Searching crystals that contain titanium for a chosen shear modulus

We looked among 9 crystals that contain titanium for one whose shear modulus came to 47 GPa, within 6 GPa, calculating one candidate after another with optB88-vdW in SIESTA 5.4.2. Earlier calculations had already given the formation energy of each candidate, as listed below.

| candidate | structure | formation energy (eV/atom) |
|---|---|---|
| TiPd3 | Cu3Au type | -0.6507 |
| TiN | rock salt | -2.1910 |
| Ba2TiPbO6 | Fm-3m | -2.7468 |
| TiZn3 | Cu3Au type | -0.2186 |
| ZrTiN2 | P4/mmm | -2.1433 |
| TiPt3 | Cu3Au type | -0.8764 |
| Ti2Co | antifluorite | -0.1077 |
| TiTaN2 | Imm2 | -1.7049 |
| TiZnNi2 | Pmmm | -0.4237 |

The choice of candidates drew on a pattern seen earlier in crystals that contain titanium: where the formation energy was higher, the shear modulus was mostly lower. The first candidate was TiZnNi2, with a shear modulus of 58 GPa. With the result too high, the next pick was TiZn3, whose formation energy was higher at -0.2186 eV/atom. It gave 50 GPa. With that result, the search had found its crystal after two runs.